Which pressure brings the volume per atom of Hg2O (Pn-3m) to 22.50 Å³, give or take 0.04 Å³? Runs with r2SCAN in VASP 6.6.1 settle it. The available runs cover 0, 0.5, 1, 1.5 and 2 GPa and nothing in between.

The first run, at 0 GPa, gives 23.33 Å³. The value so far is too high. Since pressure lowers the volume per atom, the next setting to try is 0.5 GPa, which gives 23.10 Å³. A linear estimate based on the last two runs lands at about 1.80 GPa, so the next run uses 2 GPa, the nearest available setting. It gives 22.51 Å³. This result falls inside the tolerance, and the search stops here.